The task is to find, among 11 films that contain aluminium, a crystal with a minimum direct gap of 1.306 eV, to within 0.070 eV. Each candidate is calculated separately with PBEsol in VASP. The table below lists the mean nearest-neighbour distance of each candidate from earlier calculations.

| candidate | crystal structure | film | mean nearest-neighbour distance (Å) |
|---|---|---|---|
| ScAl3N4(11-20) | P3m1 | 8.0 Å | 1.873 |
| ScZnAlO4(11-20) | R3m | 6.5 Å | 1.877 |
| ScAlN2(11-20) | P3m1 | 5.0 Å | 1.891 |
| AlCuSe2(110) | I-42d | 5.9 Å | 2.358 |
| AlGa2P3(100) | C2 | 11.6 Å | 2.339 |
| SrAl2Si2(11-20) | P-3m1 | 8.4 Å | 2.598 |
| AlGaSbAs(11-20) | P3m1 | 8.4 Å | 2.492 |
| AlGa3As2P2(010) | Cm | 5.9 Å | 2.370 |
| ScAlGaN3(110) | I4mm | 4.3 Å | 2.031 |
| Al2TeC(11-20) | R3m | 7.2 Å | 2.090 |
| AlGaS3(100) | C2/m | 7.6 Å | 2.278 |

For films that contain aluminium, earlier results link a larger mean nearest-neighbour distance to a smaller minimum direct gap in most cases. The choice of candidates follows this rule. We start with Al2TeC(11-20) and obtain a minimum direct gap of 0.864 eV. We need a higher value and therefore a smaller mean nearest-neighbour distance. The next candidate, ScZnAlO4(11-20) (1.877 Å), yields 2.622 eV. A straight line through the last two results puts the target at a mean nearest-neighbour distance of about 2.036 Å. Of those left, ScAlGaN3(110) comes nearest (2.031 Å), and it gives 1.277 eV. With this result the target of 1.306 eV is met, and the search among the crystals is complete.